## The Fermi velocity of crystals that contain zinc: looking for a target value

Which of 8 crystals that contain zinc has a Fermi velocity of 9.67 ×10⁵ m/s, within 0.30 ×10⁵ m/s? To find out, the Fermi velocity was calculated for one candidate after another with vdW-DF in SIESTA 5.4.2. Prior to the calculations reported here, each structure was relaxed with PBEsol. The mean atomic mass was already available for all the candidates and is listed below.

| candidate | mean atomic mass (u) |
|---|---|
| ZnTlPt2 (P4/mmm) | 165.0 |
| ZnAgPt2 (P4/mmm) | 140.9 |
| ZnCdPt2 (P4/mmm) | 142.0 |
| Ti2ZnPt (P4/mmm) | 89.0 |
| Ti2ZnPd (P4/mmm) | 66.9 |
| LaZnPt2 (P4/mmm) | 148.6 |
| ZnAu (NiAs type) | 131.2 |
| Ti2ZnAg (P4/mmm) | 67.2 |

Previous results indicate that, for crystals that contain zinc, those with a higher mean atomic mass tend to have a higher Fermi velocity as well. I used this to select the candidates.

First, Ti2ZnPd was calculated, and the result is 2.58 ×10⁵ m/s.

The result falls short of the target, so ZnAgPt2 was chosen for its higher mean atomic mass (140.9 u). It gives 9.75 ×10⁵ m/s.

Since this is within the tolerance, the search ended here with the crystal that was being looked for, having needed two runs.